# Which of the crystals that contain tungsten has the wanted formation energy?

The aim is to find, among 11 crystals that contain tungsten, a crystal whose formation energy is -0.34 eV/atom within 0.02 eV/atom. We calculate one candidate after another, using MACE-MPA-0 in MACE. For each candidate, the volume per atom is available from previous calculations and is listed below.

| candidate | structure | volume per atom (Å³) |
|---|---|---|
| TaWSi2 | Pmc2_1 | 14.7 |
| VW2Si5Ge | Cm | 13.5 |
| TaNb2WC4 | Pmm2 | 11.3 |
| V2W2CN3 | Pmm2 | 9.5 |
| Al12W | Im-3 | 16.5 |
| WMo3 | C2/m | 15.8 |
| TiWMoSi3 | Amm2 | 14.2 |
| Ti2NiWSi4 | Pm | 13.8 |
| NbWSi4 | Cmmm | 13.9 |
| Nb2V2WC5 | R-3m | 10.3 |
| W2Mo | P-3m1 | 15.9 |

Earlier results for crystals that contain tungsten show that those with a larger volume per atom mostly have a higher formation energy, and we use this to guide the choice.

We start with NbWSi4, which gives -0.42 eV/atom. The result is below the target, so we pick a crystal with a larger volume per atom. TaWSi2, at 14.7 Å³, gives -0.18 eV/atom. From the last two results, a straight line reaches the target at a volume per atom of about 14.2 Å³. We take TiWMoSi3 (14.2 Å³), the nearest remaining candidate, and get -0.34 eV/atom. This crystal meets the target of -0.34 eV/atom within the tolerance, which ends the search after three runs.